Target volume per atom of GaInAs2 (P-4m2): scan over strain along [110] under uniaxial stress

The question was at which strain along [110] under uniaxial stress the volume per atom of GaInAs2 (P-4m2) would come to 25.64 Å³, with a tolerance of 0.01 Å³. Calculations with PBEsol in GPAW were used to answer it. Calculations were possible only at 0, +1, +2 and +3 %, so the search was restricted to these settings.

A first run was made at +3 %. It gave 25.73 Å³. The value at that point was too high. Since stretching a crystal usually gives it more volume, the next run used +2 %, which gave 25.64 Å³. This was within the tolerance, and the search ended there.